Finding a crystal with a target band gap among crystals that contain tin

We search 8 crystals that contain tin for a band gap of 2.741 eV, allowing 0.100 eV. The band gap of each candidate is computed separately with AM05 in SIESTA. Structures used here come from earlier relaxations with PBEsol. The following table gives the known mean atomic mass for all candidates.

| candidate | structure | mean atomic mass (u) |
|---|---|---|
| SnSiO4 | P2 | 35 |
| BaSnO3 | cubic perovskite | 61 |
| SrSnO3 | I4/mcm | 51 |
| Sr3Zr2SnO9 | P4/mmm | 47 |
| SiSnPbC | Cm | 92 |
| Sr3Hf2SnO9 | P4/mmm | 59 |
| Sn2SbAs | P4/mmm | 109 |
| Sr3Ti2SnO9 | P4/mmm | 41 |

For crystals that contain tin, earlier results link a higher mean atomic mass to a smaller band gap in most cases. Candidates are picked with this in mind.

The first candidate is Sn2SbAs, and its band gap comes out as 0.000 eV.

Since the value is below the target, we turn to SrSnO3, with a lower mean atomic mass of 51 u. It returns 1.668 eV.

Too low. The next choice is SnSiO4, whose mean atomic mass of 35 u is lower, and its result is 2.708 eV.

That meets the target of 2.741 eV within the tolerance. The search ends here, after three runs.